### Screening crystals of space group Cmm2 by shear modulus

Among 14 crystals of space group Cmm2, which one has a shear modulus of 104.63 GPa (within 4.00 GPa)? We compute candidates singly with PET-OMat-S in UPET. The table below lists the volume per atom for each candidate, taken from earlier calculations.

```
candidate,volume per atom (Å³)
NiCu3Se2S2,19.74
Fe7NiB4,9.01
Ta2W3Mo,16.73
TaNbW2,17.13
TaWMo2Si8,13.89
Fe7CoB4,8.99
NaSc3HgSb2As2,30.51
ZrFe3Mo3Si6,14.35
TiTaNbMo3,16.61
KEuZn5Pd5,18.75
TaW2Mo,16.52
SiGe2Sn3C2,20.50
ZrFe3Mo3Sn6,18.40
ZrFe3Mo3Ge6,15.51
```

Earlier results for crystals of space group Cmm2 show that those with a larger volume per atom mostly have a lower shear modulus. We use this to guide the choice.

We start with TiTaNbMo3, which gives 47.88 GPa. We need a smaller volume per atom and take Fe7NiB4, with 9.01 Å³. It returns 119.58 GPa. That is too high, so we take a crystal with a larger volume per atom: TaWMo2Si8, with 13.89 Å³. It gives 152.40 GPa. TaWMo2Si8 goes against the rule of thumb and moves away from the target. The volume per atom alone does not decide, and we go on. We need a larger volume per atom and take TaW2Mo, with 16.52 Å³. It returns 104.03 GPa. With this the target 104.63 GPa is reached, and this crystal is our answer. The search uses four runs.